Matching a specified mean nearest-neighbour distance among crystals that contain tungsten

This search determines which of 12 crystals that contain tungsten reaches a mean nearest-neighbour distance of 1.997 Å within 0.030 Å. The mean nearest-neighbour distance is obtained with PBEsol in VASP, for one candidate per run.

Candidates and their known mean atomic mass:

| candidate | structure | mean atomic mass (u) |
|---|---|---|
| IrW7 | Pm-3 | 185 |
| TaWSiC | C2/m | 101 |
| VWCN | R3m | 65 |
| Rb2HgWF6 | Fm-3m | 67 |
| TiAlPtW | P4mm | 113 |
| VW3Si7Ge | Imm2 | 73 |
| GaPt2W | Heusler | 161 |
| Ti2NbWO8 | Immm | 42 |
| W3Sb7 | Im-3m | 140 |
| CrWSbO | P4/nmm | 93 |
| TaWMo2C4 | P-6m2 | 76 |
| ZrWBi2O8 | C2 | 68 |

Among crystals that contain tungsten, a higher mean atomic mass has mostly gone with a larger mean nearest-neighbour distance in earlier results. The next candidate is chosen on this basis. The search begins with W3Sb7, which gives 2.799 Å. Since the value exceeds the target, the search moves to a lower mean atomic mass. Ti2NbWO8, at 42 u, gives 1.973 Å. The result agrees with the target of 1.997 Å within the tolerance. This crystal is therefore the one sought, found after two runs.